Target effective hole mass of W4Se3S5 (Pm): scan over biaxial strain in the (001) plane

The question was at which biaxial strain in the (001) plane the effective hole mass of W4Se3S5 (Pm) would come to 0.67 mₑ, with a tolerance of 0.01 mₑ. Calculations with SCAN in GPAW 26.7.0 were used to answer it. The crystal structures had been relaxed beforehand with r2SCAN+D3(BJ). Runs could be carried out only at 0, +1, +2 and +3 %.

At 0 %, the first calculation gave 0.75 mₑ.

The opening run sat at one end of the range of settings, and its result was too high. That left settings on one side only, and the run at +1 % that followed gave 0.71 mₑ.

The last two runs, joined by a straight line, pointed to about +2.0 %. The next run was therefore made at +2 %, the nearest available setting, and gave 0.67 mₑ.

This met the requirement, and no further runs were made.